Using PBE+D3(BJ) in VASP 6.6.1, I calculated the electronic permittivity for one candidate at a time, to find which of 8 crystals of three elements reaches 3.88 within 0.20. As a starting point, here are the band gaps of the candidates from earlier calculations.

| candidate | band gap (eV) |
|---|---|
| AlHO2 (Cmc2_1) | 5.47 |
| MgSiN2 (R3m) | 1.59 |
| AlBiO3 (R3c) | 2.83 |
| SbBrO (P4/nmm) | 1.51 |
| LuIO (P4/nmm) | 3.24 |
| Li2TeO3 (Cmm2) | 2.29 |
| SiSeS (P3m1) | 0.59 |
| MgCdCl4 (C2/m) | 3.90 |

For crystals of three elements, earlier results indicate that the electronic permittivity is mostly lower where the band gap is larger. The choice of candidates followed this.

The first candidate was MgSiN2, for which the electronic permittivity came out as 4.75.

That is too high, so I took a crystal with a larger band gap next: Li2TeO3, with a band gap of 2.29 eV. It gave 3.78.

This is the crystal sought. The search took two runs in total.